Which of the crystals with the rock-salt structure that contain tellurium has the wanted bulk modulus

Task: among 8 crystals with the rock-salt structure that contain tellurium, identify one whose bulk modulus is 66 GPa to within 1 GPa. The bulk modulus is obtained with LDA calculations in VASP, one crystal at a time. The candidates and their mean nearest-neighbour distances, as found in earlier calculations, are given in the table.

```
candidate  mean nearest-neighbour distance (Å)
SrTe                                    3.2698
LaTe                                    3.1756
BaTe                                    3.4504
SnTe                                    3.1241
CaTe                                    3.1107
CeTe                                    3.0956
HgTe                                    2.9804
GaTe                                    2.8775
```

Earlier results for crystals with the rock-salt structure that contain tellurium show that those with a larger mean nearest-neighbour distance mostly have a lower bulk modulus. This guides the choice. Starting with BaTe, the calculated bulk modulus is 35 GPa. The value is too low. Moving to a smaller mean nearest-neighbour distance, CeTe (3.0956 Å) gives 63 GPa. Too low. We therefore take HgTe, whose mean nearest-neighbour distance is smaller (2.9804 Å), and obtain 67 GPa. That is close enough to the target, so this crystal is the answer.